The lattice parameter c of TaNO (C2/m) should come to 6.722 Å (tolerance 0.002 Å). The share of Ta replaced by Nb is varied, and each setting is calculated with PBEsol in SIESTA 5.4.2. Calculations are limited to 0, 25, 75 and 100 %.

Run 1, at 25 %, yields 6.705 Å. Too low so far, and one run does not show which way to go. A second run at 100 % gives 6.737 Å. A straight line through the last two runs reaches the target at about 65 %. The nearest available setting is 75 %, which gives 6.723 Å. Close enough to 6.722 Å. Stopped after three runs.